Here the pressure is varied until the lattice parameter a of MgZnTe2 (R3m) comes to 4.4105 Å, allowing 0.0030 Å either way. Each run is a PET-MAD-S 1.6 calculation in UPET 0.3.1. Only the following settings can be run: 0, 0.5, 1 and 1.5 GPa.

I started at 0 GPa, which gives 4.4289 Å. So far the result is too high, and because pressure usually shortens the lattice parameters, the search moves to 1 GPa. That run gives 4.3925 Å. Fitting a straight line to the last two runs gives roughly 0.51 GPa. Taking the nearest available setting, 0.5 GPa, the result is 4.4102 Å. That counts as a match for the target, and the search is finished after three runs.